### The mean nearest-neighbour distance of crystals of space group P-43m: a search for a target value

We search among 10 crystals of space group P-43m for one whose mean nearest-neighbour distance equals 2.70 Å to within 0.02 Å. Each candidate is calculated in turn, using PBE+D3 in GPAW 26.7.0. We already have the mean atomic mass for all candidates, and it is listed below.

```
candidate  mean atomic mass (u)
CdHg3Te4                  153.1
Ga3InSb4                  101.4
Cd3HgTe4                  131.0
Ga3InAs4                   78.0
Ga4AsN3                    49.5
Ga4As3N                    64.7
Cd4SeS3                    78.1
ZnHg3S4                    99.4
Zn3HgS4                    65.6
Zn4SeS3                    54.6
```

Among crystals of space group P-43m, a higher mean atomic mass has mostly gone together with a larger mean nearest-neighbour distance in earlier results, and the search uses this to decide which candidate to try.

The search begins with Zn3HgS4, which yields 2.37 Å.

Because the last value is too low, the next candidate should have a higher mean atomic mass. ZnHg3S4, at 99.4 u, is chosen and yields 2.42 Å.

That result is too low, so a crystal with a higher mean atomic mass comes next: Cd3HgTe4, whose mean atomic mass is 131.0 u. It gives 2.82 Å.

Being above the target, the result points toward a lower mean atomic mass, so we calculate Ga3InSb4 (101.4 u) and find 2.70 Å.

Because this result meets the target of 2.70 Å within the tolerance, this crystal is the one the search was after.